Which of 13 crystals of three elements has a mean nearest-neighbour distance of 1.985 Å, within 0.030 Å? The mean nearest-neighbour distance is determined for one candidate at a time with VASP 6.6.1 using TM.

For all candidates the mean atomic mass is available in advance, as the following table shows.

```
candidate  structure  mean atomic mass (u)
In3SbP2        I-4m2                 88.03
B2PN           P-4m2                 16.65
Ni5AuSn6         R-3                100.22
TaCo2Si2      I4/mmm                 71.00
NbVN2           Pmm2                 42.97
YCuO2       P6_3/mmc                 46.11
Ta2VN3           R32                 75.81
ZrSi3O8         Cmmm                 25.29
Ta6Si2Ge       P-62m                134.94
CaMg3Se4          Cm                 53.61
NbCu2Pt       P4/mmm                103.77
VZnO3           Cmcm                 32.86
Hf3SiO8         Immm                 57.63
```

Earlier results for crystals of three elements show that those with a higher mean atomic mass mostly have a larger mean nearest-neighbour distance, and this trend guided the choice of candidates.

The first calculation, for CaMg3Se4, returns 2.583 Å.

As the result exceeds the target, the search turns to a crystal with a lower mean atomic mass, namely B2PN (16.65 u), and obtains 1.729 Å.

Drawing a straight line through the two most recent results places the target at a mean atomic mass of roughly 27.73 u, which leads to ZrSi3O8 (25.29 u) and a result of 1.817 Å.

The linear estimate points to a mean atomic mass of about 41.78 u, and among the crystals still available NbVN2, at 42.97 u, lies closest. It gives 2.131 Å.

A straight line through the last two points indicates a mean atomic mass of about 34.75 u, and VZnO3, whose mean atomic mass of 32.86 u is the nearest among the rest, returns 1.831 Å.

After five runs, the search ends without a match. Both the accumulated results and the selection rule point to a mean atomic mass between 32.86 u and 42.97 u for the sought crystal, but no remaining candidate lies in this range, and the nearest result, 2.131 Å, belongs to NbVN2.